Find which of 9 crystals of space group P6_3/mmc has a maximum zone-centre phonon frequency without LO shift within 20 cm⁻¹ of 180 cm⁻¹. Each candidate is calculated in turn, using PET-OMat-S in UPET. Earlier calculations give the volume per atom of each candidate, listed below.

```
candidate,volume per atom (Å³)
Nb2Al3Ni,15.008
GdAgPb,25.508
MgO,11.388
ScTl3C3,17.432
Zr2TaC,17.240
MgVN2,9.233
MnAl2Si,13.806
Ni3Pd,12.024
Ti3TaC2,13.037
```

In earlier results for crystals of space group P6_3/mmc, the volume per atom and maximum zone-centre phonon frequency without LO shift mostly move in opposite directions, a larger volume per atom going with a lower maximum zone-centre phonon frequency without LO shift. This shapes the choice. The calculation for Ti3TaC2, taken first, gives 651 cm⁻¹. The result is too high, so a crystal with a larger volume per atom comes next: GdAgPb, with a volume per atom of 25.508 Å³. It gives 142 cm⁻¹. Below target, so the next candidate has a smaller volume per atom. This is ScTl3C3, at 17.432 Å³, giving 511 cm⁻¹. After three runs, the search ends without a match. The results and the guiding rule place the wanted volume per atom between 17.432 Å³ and 25.508 Å³, but no remaining candidate lies within these bounds. Closest was GdAgPb, with 142 cm⁻¹.